## Determination of the share of S replaced by Se that sets the density of PtS (P4_2/m)

Question: at which share of S replaced by Se does the density of PtS (P4_2/m) reach 11.484 g/cm³, within 0.030 g/cm³? Calculations with HSE06 in VASP 6.6.1 are used to answer it. Only the settings 0, 12.5, 50, 75 and 100 % are accessible to the calculations.

At 50 %, the first calculation yields 11.334 g/cm³. The result falls short of the target, and one run gives no direction. The second run, at 12.5 %, yields 11.162 g/cm³. By a linear estimate through the last two points, the target lies at about 83 %. The next run uses 75 % and yields 11.497 g/cm³. The value is within the tolerance. The search ends.

For reference, the runs described above are listed below in order of execution.

\begin{tabular}{lr}
\hline
share replaced (\%) & density (g/cm³) \\
\hline
50 & 11.334 \\
12.5 & 11.162 \\
75 & 11.497 \\
\hline
\end{tabular}